## Tuning the minimum direct gap of LiScF4 (R-3m) by shear strain between [0001] and [1-100]

For LiScF4 (R-3m), the shear strain between [0001] and [1-100] is sought at which the minimum direct gap equals 10.24 eV within a tolerance of 0.01 eV. The minimum direct gap is calculated with G0W0@PBE using VASP 6.6.1. All calculations used structures that had previously been relaxed with PBE. Calculations are available only at 0, +1.5, +3 and +4.5 %.

The first run, at 0 %, gives 10.37 eV. A value that is too high at the very edge of the range leaves only one direction open. Accordingly, +3 % is tried next, with a result of 10.29 eV. A straight line through the last two runs reaches the target at about +4.9 %. The nearest available setting lies at +4.5 %, where the result is 10.24 eV. This lies within the tolerance, and no further runs are required.